Finding the share of B replaced by Al that gives BN (zinc blende) a chosen longitudinal speed of sound

This section asks what share of B replaced by Al brings the longitudinal speed of sound of BN (zinc blende) to 12.1 km/s. A tolerance of 0.3 km/s applies, and the calculations use PBEsol in Quantum ESPRESSO. Calculations are available only at 0, 25, 50, 75 and 100 %.

At 100 %, the first calculation gives 10.5 km/s. The opening run, at an outermost setting, returned a value below the target. All remaining candidates lie on one side of it. The search continues with 50 %, which gives 12.2 km/s. This meets the target of 12.1 km/s within the tolerance. Two runs were needed in total.